This memo reports a search among 9 sheets that contain sulfur for one with an ionisation energy of 5.224 eV, to within 0.050 eV. Candidates are calculated one after another with PBE0@PBE using GPAW. Structures used here had been relaxed beforehand with rev-vdW-DF2.

Earlier calculations give the band gap for every candidate, as listed below.

| candidate | form | band gap (eV) |
|---|---|---|
| GeS | 4 layers | 2.560 |
| W2SeS3 | 4 layers | 2.189 |
| SnPS3 | 2 layers | 2.866 |
| WMoS4 | 2 layers | 2.530 |
| ZrSeS | single layer | 2.280 |
| WS2 | 2 layers | 2.643 |
| GeSnSeS | 2 layers | 1.909 |
| PtSnS4 | single layer | 2.749 |
| MoS2 | 2 layers | 2.540 |

Earlier results for sheets that contain sulfur show that those with a larger band gap mostly have a higher ionisation energy. This guides the choice of candidates. A first calculation for W2SeS3 returns 5.374 eV. The value is above target. A smaller band gap should help, so GeSnSeS (band gap 1.909 eV) was run next and gives 5.215 eV. The crystal meets the requirement, so no further candidates are checked. Total: two runs.